### Locating a target maximum atomic spin moment among crystals that contain platinum

The question here is which of 10 crystals that contain platinum has a maximum atomic spin moment of 3.2 μB, within 0.1 μB. The maximum atomic spin moment is calculated with PBEsol in GPAW, one candidate at a time.

Earlier calculations give the mean nearest-neighbour distance for every candidate, as listed in the following table.

\begin{tabular}{lr}
\hline
candidate & mean nearest-neighbour distance (Å) \\
\hline
MnFe2PtB2 (Cmm2) & 2.175 \\
Co2Ni2PdPt3 (P4mm) & 2.605 \\
FePt3 (Cu3Au type) & 2.731 \\
Mn2PtMo (F-43m) & 2.611 \\
Fe5CoNiPt (P4/mmm) & 2.486 \\
Fe2PtRu (P4/mmm) & 2.595 \\
CoCuPt (P3m1) & 2.531 \\
MnCo5Pt2 (I4/mmm) & 2.561 \\
Fe9PtSn2 (Cmmm) & 2.597 \\
AlCoPt (half-Heusler) & 2.493 \\
\hline
\end{tabular}

Since earlier results for crystals that contain platinum show that a larger mean nearest-neighbour distance mostly goes with a larger maximum atomic spin moment, this trend serves as a guide in the search.

Starting with Fe2PtRu, we obtain 2.5 μB.

Since the result is too low, we move to FePt3, whose mean nearest-neighbour distance of 2.731 Å is larger. Its result is 3.2 μB.

That settles the search: this crystal is the one that was looked for.